**Finding a target minimum direct gap among crystals that contain carbon**

This entry searches 11 crystals that contain carbon for a minimum direct gap of 0.79 eV, within 0.10 eV. Each candidate is calculated in turn with LDA in Quantum ESPRESSO 7.5. Below is the mean nearest-neighbour distance for every candidate. These values were calculated earlier.

| candidate | structure | mean nearest-neighbour distance (Å) |
|---|---|---|
| TiSi5C6 | P3m1 | 1.89 |
| GeSiC2 | P-6m2 | 1.81 |
| Na2PdC2 | P-3m1 | 1.92 |
| SiC | R-3m | 1.74 |
| SiC | wurtzite | 1.87 |
| Sn2CO2 | I-4m2 | 2.02 |
| HfSi5C6 | P3m1 | 1.90 |
| Al2CO | P-6m2 | 1.98 |
| Mg3TeC | Pm-3m | 2.39 |
| MgC2 | rutile | 1.54 |
| SrCN2 | R-3m | 1.56 |

Earlier results for crystals that contain carbon show that a larger mean nearest-neighbour distance mostly goes with a smaller minimum direct gap. This guides the choice of candidates. Starting with Mg3TeC gives 0.66 eV. The value falls short. Moving to a smaller mean nearest-neighbour distance, the next candidate is Sn2CO2 (2.02 Å). It gives 0.26 eV. The run for Sn2CO2 went the wrong way. The mean nearest-neighbour distance evidently does not settle the outcome by itself. Since the value is too low, the search moves to a smaller mean nearest-neighbour distance. For Na2PdC2, with 1.92 Å, 0.76 eV is obtained. The search ends with this crystal, after three runs. Its result is within the tolerance.